This entry searches 11 crystals that contain chlorine for one with a minimum direct gap of 4.17 eV, within 0.20 eV. Candidates are calculated one by one with r2SCAN+rVV10 in VASP 6.6.1. Relaxation of the structures was done earlier, with PBE. Known mean atomic mass for each candidate:

| candidate | structure | mean atomic mass (u) |
|---|---|---|
| Cs2NaLaCl6 | Fm-3m | 64 |
| Li4BrCl3 | R-3m | 27 |
| Cs2RbLaCl6 | Fm-3m | 70 |
| Ag6TeSCl2 | C2 | 88 |
| LiAg3Cl4 | C2/m | 59 |
| Mn2BiCl | P-6m2 | 89 |
| CdHgPCl | Pmm2 | 95 |
| NaCaLaCl6 | P312 | 46 |
| SrClF | P4/nmm | 47 |
| Cs2LaAgCl6 | Fm-3m | 73 |
| LiCuCl2 | P4/mmm | 35 |

For crystals that contain chlorine, earlier results indicate that the minimum direct gap is mostly smaller where the mean atomic mass is higher. The search uses this to decide which candidate to try.

Starting with Cs2RbLaCl6 gives a minimum direct gap of 5.41 eV. Too high, so the search moves to a higher mean atomic mass. Ag6TeSCl2 has 88 u and gives 0.83 eV. A straight line through the last two results puts the target at a mean atomic mass of about 75 u. Of the candidates left, Cs2LaAgCl6 comes nearest, with 73 u. It gives 4.11 eV. This is the crystal searched for. The search ends.